For ZnPbNCl (P3m1), which biaxial strain in the (0001) plane gives a mean nearest-neighbour distance of 2.135 Å, within 0.002 Å? We answer this with calculations in Quantum ESPRESSO 7.5, using rev-vdW-DF2. Runs are possible at -3, -1.5, 0, +1.5 and +3 % and at no other settings.

A first calculation at 0 % yields 2.126 Å. The current value is too low. It is known that stretching a crystal usually moves its atoms apart, so the appropriate next step is +3 %, for which the value is 2.143 Å. A linear estimate from the last two runs puts the target at roughly +1.6 %. We therefore run at +1.5 %, the closest available setting, and obtain 2.134 Å. This is within the tolerance of the target, and the search is complete.